The question here is which of 14 crystals of three elements has a minimum direct gap of 1.32 eV, to within 0.10 eV. I calculated the minimum direct gap of the candidates one after another with rev-vdW-DF2, using VASP 6.6.1.

Table 1 lists the formation energy of each candidate, taken from earlier calculations.

```
candidate  structure  formation energy (eV/atom)
W3MoO8          Imm2                       -2.08
NbInF8          Amm2                       -2.88
ZrSeS           P3m1                       -1.54
Sn3Se2S4        P3m1                       -0.44
GaBS2          P-6m2                       -0.45
ZnPb2F6         Immm                       -2.37
SiSnC2         P-6m2                        1.07
Sb2Te2Se         R3m                       -0.16
Sn2Se3S         P2/m                       -0.38
NbBO4           Cmmm                       -2.08
BiSbS3           R3m                       -0.41
In2IBr          Amm2                       -0.79
MoTeSe         P-3m1                       -0.44
InCuBr4         C2/m                       -0.82
```

I chose candidates using a trend seen in earlier results for crystals of three elements: those with a higher formation energy mostly have a smaller minimum direct gap. The first candidate was SiSnC2, for which I obtained a minimum direct gap of 0.69 eV. The result lies below the target, which calls for a lower formation energy. I took Sb2Te2Se, at -0.16 eV/atom, and its calculation gave 0.23 eV. The result for Sb2Te2Se moved away from the target, contrary to the rule of thumb, so the formation energy is evidently not all that matters. I continued the search nonetheless. Since the result is below the target, the next candidate was InCuBr4, with a lower formation energy of -0.82 eV/atom. This gave 0.36 eV. The value falls short of the target. I therefore chose a candidate with a lower formation energy, namely ZrSeS (-1.54 eV/atom), and obtained 1.19 eV. Since the result is below the target, the next candidate was W3MoO8, with a lower formation energy of -2.08 eV/atom. This gave 1.33 eV. This matches the target of 1.32 eV within the tolerance, so the search ended here after five runs.